At which pressure does the density of Si7Sn9 (P3m1) come to 5.073 g/cm³ within 0.020 g/cm³? This was determined from a series of PBEsol calculations performed with Quantum ESPRESSO 7.5. Runs are available at 0, 2, 4 and 6 GPa and at no other settings.

Starting at 0 GPa, we obtain 4.753 g/cm³. The value obtained so far is too low. Since pressure raises the density, the next run was made at 2 GPa, which gives 4.915 g/cm³. The last two values, joined by a straight line, point to about 4.0 GPa. Since 4 GPa is the closest available setting, it was used next and gives 5.061 g/cm³. As this falls within the tolerance, the search stops, having taken three runs in total.